For PbS (rock salt), the aim is a lattice parameter a of 5.91 Å, within 0.01 Å, and the share of Pb replaced by Mg needed for it is sought through calculations with PBEsol in the unnamed code. Runs could be performed at 0, 3.7, 6.25 and 12.5 % and at no other settings.

To begin with, a run at 3.7 % gives 5.88 Å. Too low as it stands, the result leaves the direction open, so the next run is placed at 0 %. It gives 5.90 Å. Since this is within the tolerance of the target value, the search was complete after two runs.